Searching crystals of space group P-43m that contain arsenic for a given Young's modulus

Among 12 crystals of space group P-43m that contain arsenic, I looked for one with a Young's modulus of 252.29 GPa, give or take 4.00 GPa. Each candidate was calculated separately with PET-MAD-S 1.6 in UPET. The table below lists the mean nearest-neighbour distance of each candidate, as known from earlier calculations.

| candidate | mean nearest-neighbour distance (Å) |
|---|---|
| Ga4Sb3As | 2.562 |
| Al3InAs4 | 2.489 |
| Ga4As3N | 2.203 |
| Al4SbAs3 | 2.502 |
| In4Sb3As | 2.736 |
| AlIn3As4 | 2.538 |
| Ga3InAs4 | 2.491 |
| GaAl3As4 | 2.458 |
| InB3As4 | 2.204 |
| B4SbAs3 | 2.113 |
| Al4As3P | 2.420 |
| Al4Sb3As | 2.573 |

Among crystals of space group P-43m that contain arsenic, the earlier data show mean nearest-neighbour distance and Young's modulus mostly moving in opposite directions: a larger mean nearest-neighbour distance usually means a lower Young's modulus. The choice of candidates follows that.

The first candidate is Ga4As3N, and its Young's modulus comes out at 114.78 GPa.

Too low. Moving to a smaller mean nearest-neighbour distance, the next candidate is B4SbAs3 (2.113 Å), which gives 251.32 GPa.

This crystal fits 252.29 GPa, which means the search is over after two runs.